For AlRu (CsCl type), I searched for the pressure that gives a shortest interatomic distance of 2.550 Å, within 0.002 Å. The runs used PBEsol in the unnamed code. I can only run it at -1, 0, 0.3, 0.7, 0.9, 1.5, 3, 4.5, 5, 7.5, 9, 15 and 22.5 GPa.

The first run, at 9 GPa, gives 2.545 Å. The current value is too low. The relevant fact here is that pressure usually brings the atoms closer together. Following it, the next setting is 1.5 GPa. That run gives 2.572 Å. A linear estimate through the last two runs points to about 7.61 GPa. 7.5 GPa is the nearest setting available, and it gives 2.550 Å. This one is within the tolerance. The search is finished.

I have put every run in the table below, in order.

| pressure (GPa) | shortest distance (Å) |
|---|---|
| 9 | 2.545 |
| 1.5 | 2.572 |
| 7.5 | 2.550 |